## A worked example: strain along [0001] under uniaxial stress and the minimum optical phonon frequency of AlAg (WC type)

For AlAg (WC type), we look for the strain along [0001] under uniaxial stress that gives a minimum optical phonon frequency of 115 cm⁻¹ (within 1 cm⁻¹). Calculations with PBE in VASP will tell us. Keep in mind that we cannot pick any setting we like. Runs exist for 0, +0.8, +1.6 and +2.4 % and nothing else.

We begin with a run at +1.6 %. It returns 118 cm⁻¹.

The value is above the target. With a single point we cannot yet see the direction. We try 0 %. The result is 126 cm⁻¹.

A linear estimate from the last two runs puts the target near +2.20 %. We take the closest setting we have, +2.4 %. The result is 115 cm⁻¹.

The result lies within the tolerance. The search is over after three runs.